## Finding a crystal with a wanted electron affinity among films that contain boron

The aim is to find, among 8 films that contain boron, one with an electron affinity of 4.19 eV (tolerance 0.08 eV). Each candidate is calculated in turn with HSE03 in VASP. These calculations use structures relaxed with PBEsol. The table lists the band gap of each candidate, taken from earlier calculations.

```
candidate           crystal structure                    film  band gap (eV)
GaBAs2(11-20)                     R3m                   7.4 Å            1.1
AlBN2(11-20)                        –  7 Å, Al at the surface            3.0
Al3B5As2N10(11-20)                  –  7 Å, As at the surface            3.1
Sc2Al3B5N10(11-20)                  –  7 Å, Sc at the surface            2.2
BN(11-20)                    wurtzite                   6.4 Å            4.8
GaCu2BSe4(100)                    I-4                  10.8 Å            0.7
Al3B5Sb2N10(11-20)                  –  7 Å, Sb at the surface            3.0
B2PN(11-20)                       R3m                   7.2 Å            0.8
```

Following earlier results for films that contain boron, in which a larger band gap mostly came with a smaller electron affinity, the choice is made accordingly. Starting with Al3B5As2N10(11-20), the electron affinity comes out as 3.19 eV. Below the target, hence Sc2Al3B5N10(11-20) next, whose band gap of 2.2 eV is smaller. Result: 1.35 eV. With Sc2Al3B5N10(11-20), the value went the wrong way, which shows that the band gap is not the only factor. We go on. Since the value is too low, we pick GaCu2BSe4(100) with its smaller band gap (0.7 eV) and obtain 4.99 eV. A linear estimate from the last two results points to a band gap near 1.0 eV, so we take GaBAs2(11-20) (1.1 eV), the nearest remaining, and get 4.17 eV. That matches 4.19 eV within tolerance, and this crystal is the one looked for, found after four runs.